We want a strain normal to the plane of 0.208 % for RbTiCuN2 (P-4m2), within 0.050 %. The setting to change is the biaxial strain in the (110) plane. All runs are PBEsol calculations in VASP. We can only run the calculation at -1.6, -0.8, +0.8 and +1.6 %. No other settings are available.

The first setting is +0.8 %. It gives -0.222 %.

The last run gives a value that is too low. The next setting follows from the fact that a crystal that is stretched in a plane usually gets thinner across it. It is -1.6 %, and it gives 0.493 %.

We draw a straight line through the last two results. It meets the target near -0.64 %. We run at -0.8 %, the closest setting, and get 0.238 %.

It is within the tolerance. So three runs were enough to reach the target.

The following table collects the runs described above. The first run made is at the top.

| strain (%) | normal strain (%) |
|---|---|
| 0.8 | -0.222 |
| -1.6 | 0.493 |
| -0.8 | 0.238 |